The biaxial strain in the (001) plane at which Sr2HfTiO6 (P4/mmm) reaches a desired density

To find where the density of Sr2HfTiO6 (P4/mmm) comes to 6.20 g/cm³, within 0.03 g/cm³, we vary the biaxial strain in the (001) plane and calculate each setting with PBE in VASP. Each candidate setting must come from this list: -1.5, 0, +1.5 and +3 %.

We start at −1.5 % and obtain 6.39 g/cm³. So far the result is too high, and physics points the way: stretching a crystal usually lowers its density. The search therefore tries 0 % and obtains 6.25 g/cm³. We continue in the same direction to +1.5 % and obtain 6.11 g/cm³. Between 0 % and +1.5 %, which are adjacent settings, the result passes through 6.20 g/cm³ somewhere, but neither setting lands close enough. 0 % gets nearest, at 6.25 g/cm³. A straight-line estimate places the crossing at about +0.5 %.